**Tuning the mean nearest-neighbour distance of WMoTe2Se2 (P-6m2) by biaxial strain in the (0001) plane**

To pin down the biaxial strain in the (0001) plane at which WMoTe2Se2 (P-6m2) had a mean nearest-neighbour distance of 2.622 Å, within 0.001 Å, a series of r2SCAN+D3(BJ) runs was made in GPAW 26.7.0. Only a fixed set of settings was available for the simulations: -0.5, 0, +0.5 and +1 %.

The initial run was made at 0 % and gave 2.624 Å.

The value so far was too high. Since stretching a crystal usually moves its atoms apart, the next run used -0.5 %, which gave 2.621 Å.

That was close enough to 2.622 Å, and the search ended after two runs.